**Search for the share of Ge replaced by Si that gives GeO2 (rutile) a target Poisson's ratio**

At which share of Ge replaced by Si does GeO2 (rutile) have a Poisson's ratio of 0.2500? A deviation of up to 0.0020 is accepted. The search uses PBEsol calculations run in Quantum ESPRESSO 7.5. No runs can be made at settings other than 0, 25, 50, 75 and 100 %.

At 75 %, the first run gives 0.2262.

The result lies below the target. The direction of change is not yet known. A second run follows at 100 %. It gives 0.2105.

The direction was wrong. A run at 50 % follows on the other side and gives 0.2405.

A linear estimate from the last two runs gives about 34 %. The closest setting available is 25 %. The run there gives 0.2510.

This lies within the tolerance. The search ends after four runs.